Which of 11 films with (010) faces has a minimum direct gap of 4.053 eV, within 0.100 eV? To find out, the minimum direct gap is calculated with PBEsol in VASP, one candidate at a time.

Previous calculations supply the starting point here, namely the mean nearest-neighbour distance of each candidate:

| candidate | crystal structure | film | mean nearest-neighbour distance (Å) |
|---|---|---|---|
| Ca2PbO4(010) | Pbam | 14.6 Å | 2.209 |
| Li4TaAlO6(010) | Amm2 | 15.5 Å | 1.863 |
| Ta2O5(010) | Cmmm | 13.0 Å | 1.930 |
| Sb2Te2Se(010) | C2/m | 8.4 Å | 2.716 |
| AlB3PN3(010) | Cm | 5.6 Å | 1.546 |
| Mg2ZnHgSe4(010) | Cm | 8.4 Å | 2.477 |
| BaAg2SnS4(010) | I222 | 3.6 Å | 2.453 |
| Al2GaIn2As5(010) | Cm | 6.2 Å | 2.486 |
| Al4SbAs2P(010) | Cm | 8.1 Å | 2.424 |
| Ba2TaBiO6(010) | C2/m | 12.1 Å | 2.134 |
| Li4SiGeO6(010) | Cm | 4.7 Å | 1.740 |

Earlier results for films with (010) faces offer a useful guide: among them, a larger mean nearest-neighbour distance mostly goes with a smaller minimum direct gap. That pattern shapes the choice of which candidate to try. To start with, Sb2Te2Se(010) is calculated and gives 0.523 eV. Since the value is below the target, the search moves to a crystal with a smaller mean nearest-neighbour distance, namely Li4SiGeO6(010) (1.740 Å), which gives 4.076 eV. With that, the target of 4.053 eV is met within the tolerance, and the search has found its crystal after two runs.